The task is to find the strain along the line at right angles to a shortest lattice vector under uniaxial stress at which GaTe (single layer) has a film height of 5.001 Å, within 0.005 Å, using PBE calculations in GPAW 26.7.0. Runs are possible at 0, +1.5, +3 and +6 %, and at no other settings.

A first calculation is made at +3 %. It returns 4.981 Å. This lies below the target. A second run at +6 % is needed to find the direction, and it gives 4.932 Å. Drawing a straight line through the last two results points to roughly +1.8 %. The closest setting on offer, +1.5 %, yields 5.003 Å. This lands close enough to the target of 5.001 Å, and the search stops there.